### Biaxial strain in the (010) plane as a means to set the band gap of Nb2O5 (Pmm2)

This section finds the biaxial strain in the (010) plane at which Nb2O5 (Pmm2) has a band gap of 1.294 eV, within 0.005 eV. The runs use PBEsol in GPAW. The calculations cover only the settings -1.6, -0.8, 0, +0.8 and +1.6 %.

Starting at 0 %, the value is 1.353 eV. This is too high. One run does not show which way to go. So a second run is made at +0.8 %. It gives 1.371 eV. The direction was wrong. The next run is therefore at -0.8 %. It gives 1.327 eV. A linear estimate from the last two runs puts the target near -2.00 %. The closest available setting is -1.6 %, which gives 1.292 eV. The result is close enough to the target. The search took four runs.